The target is a band gap of 8.513 eV ± 0.020 eV for NaSbF6 (Fm-3m). The pressure is varied and each setting is evaluated with PBE0@PBE in GPAW 26.7.0. Geometries were taken from a preceding r2SCAN relaxation. Calculations are available only at the following settings: 0, 1.5, 3 and 6 GPa.

Starting at 6 GPa, the calculation returns 8.820 eV. An extreme setting was tried first. Its result was too high, which leaves only the settings on one side of it. Of these, 1.5 GPa is run next and gives 8.583 eV.

From a straight line through the last two runs, the target lies at about 0.2 GPa. The run at 0 GPa, the closest available setting, gives 8.500 eV. With this result inside the tolerance, the search concludes after three runs.